# Searching crystals of space group Immm for a target maximum zone-centre phonon frequency without LO shift

Which of 12 crystals of space group Immm has a maximum zone-centre phonon frequency without LO shift of 122.65 cm⁻¹, within 20.00 cm⁻¹? To find out, we calculate the maximum zone-centre phonon frequency without LO shift with PET-MAD-S 1.6 in UPET for one candidate after another.

For each candidate, the bulk modulus from earlier calculations is as follows.

| candidate | bulk modulus (GPa) |
|---|---|
| Cs3BrCl2 | 13.2 |
| TiTaSi2 | 149.5 |
| Ba2SrS3 | 47.0 |
| Hf3CN2 | 225.4 |
| Al2CuAg2 | 95.7 |
| Pb5Se4S | 49.0 |
| Cd2HgF6 | 108.8 |
| NbMo3 | 170.1 |
| Ta2VC3 | 250.1 |
| Ba3Al2Pb2 | 29.6 |
| Hg2PbTeSe2 | 49.1 |
| W3MoSi8 | 200.4 |

In earlier results for crystals of space group Immm, the maximum zone-centre phonon frequency without LO shift was mostly higher when the bulk modulus was higher. The next candidate is chosen with this in mind. First we calculate Ba3Al2Pb2, which gives 352.83 cm⁻¹. The value is too high, which points to a lower bulk modulus. The next choice, Cs3BrCl2 at 13.2 GPa, yields 114.16 cm⁻¹. This crystal is the one the search was for. It took two runs to find it.